Finding the wanted density among crystals with the Heusler structure

You want to know which of 16 crystals with the Heusler structure comes to a density of 7.4 g/cm³, give or take 0.2 g/cm³. I work through them one at a time with LDA in VASP 6.6.1.

Each candidate's mean atomic mass, already known beforehand, is in the table below.

| candidate | mean atomic mass (u) |
|---|---|
| MnNi2Sn | 73 |
| Al2NiRu | 53 |
| MnAlNi2 | 50 |
| CrCo2Ge | 61 |
| Al2CuIr | 77 |
| AlFe2Re | 81 |
| TiPd2Sn | 95 |
| TiNi2Sb | 72 |
| LaInCu2 | 95 |
| Li2AuBi | 105 |
| ScNi2Sb | 71 |
| AlNi2W | 82 |
| Li2AlAg | 37 |
| TiVRu2 | 75 |
| TiMnCo2 | 55 |
| MnNi2Sb | 74 |

The choice follows a trend from earlier results for crystals with the Heusler structure: a higher mean atomic mass mostly comes with a higher density.

1. My first calculation is for AlFe2Re and gives 11.5 g/cm³.
2. That is too high, so I take a crystal with a lower mean atomic mass next: Li2AlAg, whose mean atomic mass is 37 u. It gives 4.4 g/cm³.
3. From the last two results, a straight line gives about 56 u for the mean atomic mass. I take TiMnCo2 (55 u), the nearest candidate left, and get 8.0 g/cm³.
4. The linear estimate from the last two results points to a mean atomic mass of about 52 u. Al2NiRu is nearest among those left, with 53 u, and comes out at 7.3 g/cm³.

That is within the tolerance, so this is the crystal the search was for.